For TiSi (Cmmm), the question is which strain along [001] under uniaxial stress yields a Fermi velocity of 4.139 ×10⁵ m/s, within 0.008 ×10⁵ m/s. The answer is sought through LDA (VWN) calculations performed with FLEUR MaX-R8.1. The structures used here are those obtained from an earlier relaxation with PBE. The admissible settings are limited to -2.4, -1.6, -0.8 and 0 %.

The run at 0 % returns 4.233 ×10⁵ m/s. An extreme setting was used for the first run, and the resulting value exceeded the target. The remaining settings all lie on one side of it. Of these, −0.8 % came next and gave 4.196 ×10⁵ m/s. A linear estimate from the last two results places the target near −2.03 %. At −2.4 %, the closest setting available, the value is 4.077 ×10⁵ m/s. On a linear estimate from the last two runs, about −1.57 % is required. The run at −1.6 %, closest to this, gives 4.144 ×10⁵ m/s. This lies within the tolerance, and the search ends here.